At which biaxial strain in the (110) plane does the volume per atom of InCuSe2 (I-42d) reach 24.35 Å³, within 0.02 Å³? Calculations with PET-OMAD-S in UPET answer this. The available settings are -0.5, 0, +0.5 and +1 %, and no other values can be run.

Starting at 0 %, we obtain 24.09 Å³. The value so far is too low. Since stretching a crystal usually gives it more volume, the next setting to try is +1 %, which gives 24.35 Å³. This meets the target of 24.35 Å³ within the tolerance, and the search ends.